# Looking through crystals of four elements for the right effective hole mass

The aim here is to find, among 8 crystals of four elements, one with an effective hole mass of 1.1 mₑ to within 0.1 mₑ. Each candidate gets its own r2SCAN calculation in VASP, one after the other. For the geometry, we relied on structures relaxed earlier with rVV10.

Earlier calculations already give the band gap of each candidate, listed below.

```
candidate   structure  band gap (eV)
Pb4TeSeS2          Pm          0.628
Sn4TeSeS2          Pm          0.731
GeBiSbSe4         R3m          0.440
Ge2SnPbSe4         Pm          0.965
ScGe2SbTe5       P3m1          0.416
MgGeSn2O4          Pm          1.348
GeBiSbTe4         R3m          0.412
Sc3GeSbSe7       P3m1          1.065
```

We lean on earlier results for crystals of four elements, in which a larger band gap mostly goes together with a larger effective hole mass.

Starting with ScGe2SbTe5, we get an effective hole mass of 0.1 mₑ.

That is too low, so we moved to a crystal with a larger band gap: MgGeSn2O4, at 1.348 eV. It gives 1.1 mₑ.

With that, we have found the crystal we wanted, and no further candidates need checking.